Finding the pressure that gives RbLaO2 (R-3m) a chosen mean nearest-neighbour distance

This section asks what pressure brings the mean nearest-neighbour distance of RbLaO2 (R-3m) to 2.514 Å. A tolerance of 0.003 Å applies, and the calculations use PBEsol in VASP. No settings other than 0, 2.5, 5 and 7.5 GPa can be run.

The search begins at 2.5 GPa, which yields 2.552 Å. The value so far is too high. It is known that pressure usually brings the atoms closer together. The next run therefore uses 5 GPa, which gives 2.531 Å.

Drawing a straight line through the two latest points places the target near 7.0 GPa. The run is made at 7.5 GPa, the nearest available setting, and gives 2.513 Å. This lies within the tolerance of the target, and the search ends.